Which of 8 crystals of three elements had a maximum zone-centre phonon frequency without LO shift of 606 cm⁻¹, to within 20 cm⁻¹, was determined by calculating one candidate at a time with PET-OMAD-S in UPET.

Values of the bulk modulus, taken from earlier calculations, were available for all candidates and are listed below.

```
candidate         structure  bulk modulus (GPa)
Ca3SbN                Pm-3m                  60
Ti3AlB                Pm-3m                 130
TlPbI3     cubic perovskite                  20
GaCdCu                 Pmmm                  78
Cd3AsP                 Pmm2                  55
MgPb3S4                R-3m                  58
SrAuGe3                I4mm                  70
CaRu2P2              I4/mmm                 113
```

Among crystals of three elements, a higher bulk modulus had mostly gone with a higher maximum zone-centre phonon frequency without LO shift in earlier results, and the candidates were chosen accordingly.

First, MgPb3S4 was calculated, giving 278 cm⁻¹.

Since the value was below the target, the search moved to a higher bulk modulus with Ti3AlB, at 130 GPa, which gave 700 cm⁻¹.

A linear estimate from the last two results placed the target near a bulk modulus of 114 GPa. The closest remaining candidate was CaRu2P2, at 113 GPa, which gave 378 cm⁻¹.

After three runs, the search was closed with no crystal found. The guiding rule and the earlier results placed the bulk modulus of the wanted crystal between 113 GPa and 130 GPa. No candidate left to try lay in this interval. The nearest value obtained was 700 cm⁻¹, for Ti3AlB.